The task is to find the biaxial strain in the (001) plane that brings the mean nearest-neighbour distance of Ga2AsP (P-4m2) to 2.361 Å, within 0.002 Å, using PBEsol in VASP. Before guessing, remember that the setting can only be -4.5, -3, -1.5 and 0 %, because those are the runs we are able to do.

We start at -1.5 % and get 2.374 Å. With the value too high, and given that stretching a crystal usually moves its atoms apart, the next setting to try is -4.5 %. It gives 2.348 Å. From a linear estimate based on the last two runs, the target should be near -3.0 %, so the next run is at -3 %, the nearest available, giving 2.360 Å. Close enough to 2.361 Å, and the search ends after three runs.